### Searching crystals that contain sulfur for a given effective electron mass

An effective electron mass of 1.1 mₑ, to within 0.1 mₑ, is wanted from among 10 crystals that contain sulfur. The effective electron mass is worked out in VASP with SCAN, one crystal at a time. The structures used here were relaxed in advance at the r2SCAN+D3(BJ) level.

The table lists the band gap for each candidate, taken from earlier calculations.

```
candidate     structure  band gap (eV)
MoSeS            P6_3mc           0.92
Ga2In2Se3S         P3m1           0.96
Hg3Sb2S2Cl8        C2/m           2.96
Sn3Se4S2           P3m1           0.90
GeS2               Ibam           2.19
Hg3BiSbS2Cl8         Cm           2.98
WS2                 R3m           1.19
Hg3Bi2S2Cl8        C2/m           3.25
H3C3S            P2_1/c           1.64
HfPt2S6           P-31m           1.34
```

In earlier results for crystals that contain sulfur, the effective electron mass was mostly larger where the band gap was larger. This rule, limited to crystals that contain sulfur, informs the selection.

WS2 is calculated first and gives 0.6 mₑ. Below the target, so the search moves to a larger band gap. H3C3S, with 1.64 eV, gives 2.9 mₑ. A straight line through the two latest results meets the target at a band gap of about 1.29 eV. HfPt2S6 (1.34 eV) is the nearest still untried, and it gives 1.1 mₑ. That result meets the target of 1.1 mₑ, and the search stops after three runs.